We determine the share of Sb replaced by As at which the bulk modulus of InSb (zinc blende) reaches 54.13 GPa to within 0.90 GPa, using PBEsol calculations performed with VASP 6.6.1. Calculations could be carried out only at 0, 25, 50, 75 and 100 %.

The search starts at 25 % and returns 45.21 GPa.

This value is too low, and since a single run does not indicate the direction of change, a second run is made at 0 %. It gives 42.59 GPa.

Reversing direction after the unfavourable step, we perform a run at 75 %, which gives 51.40 GPa.

A linear estimate based on the last two runs places the target near 98 %. The closest available setting is 100 %, which yields 55.80 GPa.

The search concludes without a suitable setting. Between the neighbouring settings 75 % and 100 % the result passes through the target of 54.13 GPa, yet neither value is within the tolerance. Of the two, 100 % comes closest, with 55.80 GPa, and a linear estimate places the target at roughly 91 %.